Searching crystals that contain aluminium for a target formation energy

The target is a formation energy of −0.311 eV/atom, within 0.030 eV/atom. There are 11 crystals that contain aluminium to choose from. Candidates are calculated one by one, using PBE+D3 in SIESTA.

The table below shows the mean nearest-neighbour distance for each candidate. These values come from earlier calculations.

| candidate | mean nearest-neighbour distance (Å) |
|---|---|
| Al2GaInSbAs5 (Cm) | 2.5253 |
| AlGaIn2Sb4 (Cm) | 2.7271 |
| Al7InP8 (R3m) | 2.3883 |
| AlGa2InSb4 (P3m1) | 2.7093 |
| ZnAl2O4 (spinel) | 1.9350 |
| Al2GaIn2Sb5 (R3m) | 2.7209 |
| Al3As2P (Cmc2_1) | 2.4165 |
| Al2PN (R3m) | 2.0395 |
| Al3InAs4 (P-43m) | 2.5087 |
| Al3InSb4 (P-43m) | 2.7160 |
| AlGaInSb3 (Cm) | 2.7134 |

Earlier results cover crystals that contain aluminium. In them, the formation energy is mostly higher where the mean nearest-neighbour distance is larger. This helps decide which candidate to try.

The search begins with Al3As2P. The formation energy is −0.543 eV/atom.

The value falls short. So the search moves to a larger mean nearest-neighbour distance. Next is Al3InAs4, with 2.5087 Å. It yields −0.437 eV/atom.

A linear estimate points to a mean nearest-neighbour distance of roughly 2.6183 Å. Of the remaining crystals, AlGa2InSb4 is closest, with 2.7093 Å. The calculation gives −0.133 eV/atom.

Use a straight line through the two latest results. It suggests a mean nearest-neighbour distance of about 2.5918 Å. The nearest candidate left is Al2GaInSbAs5, at 2.5253 Å. It gives −0.217 eV/atom.

Consider where the search now stands. Judging by the results and the search rule, the wanted mean nearest-neighbour distance lies between 2.5087 Å and 2.5253 Å. Every candidate still untried falls outside this interval. The best result so far is that of Al2GaInSbAs5. It reached −0.217 eV/atom. The search therefore closes without a match.